For MgZnO2 (R-3m), the in-plane stress should reach -7.4 GPa, within 0.7 GPa. The task is to find the biaxial strain in the (0001) plane at which this happens. Each run is a PBE calculation in VASP. The set of possible settings is -2, -1, +1 and +2 %, and no others can be run.

The first calculation is at +2 %. The result is 6.3 GPa. So far the result is too high. Since more stretching needs more tensile stress, the next setting should be +1 %. The run with +1 % gives 3.3 GPa.

A linear estimate from the last two runs puts the target near -2.6 %. The closest setting I can use is -2 %. The result there is -7.3 GPa. This result is within the tolerance of the target. The search ends here.